**Search among crystals that contain vanadium for a target density**

The search covers 14 crystals that contain vanadium. Density is calculated successively with rVV10 in the unnamed plane-wave code until a value within 0.10 g/cm³ of 5.99 g/cm³ is found. Mean atomic mass is already known for each candidate:

| candidate | structure | mean atomic mass (u) |
|---|---|---|
| ZrVTe2S2 | P-6m2 | 77 |
| VGe2AsS5 | P3m1 | 48 |
| VCl3 | R-3 | 39 |
| VSnAs2Cl2 | P2/m | 65 |
| VGe2SbTe5 | P3m1 | 106 |
| V3Se2S4 | P-3m1 | 49 |
| VSe2 | CdI2 type | 70 |
| VS2 | CdI2 type | 38 |
| V2MoO8 | Cm | 30 |
| VTe2 | Pa-3 | 102 |
| V2Ge2Te5 | P3m1 | 98 |
| TiV3O8 | P2/m | 27 |
| VGe2BiS5 | P3m1 | 63 |
| TaVCN | Pmm2 | 64 |

The choice of the next candidate follows a trend seen in earlier results for crystals that contain vanadium: a higher mean atomic mass mostly comes with a higher density.

VTe2 is calculated first. Result: 6.42 g/cm³.

The result exceeds the target. The next choice, V2Ge2Te5, has a lower mean atomic mass of 98 u and gives 5.92 g/cm³.

The result matches 5.99 g/cm³, so this crystal is the one sought. The search ends after two runs.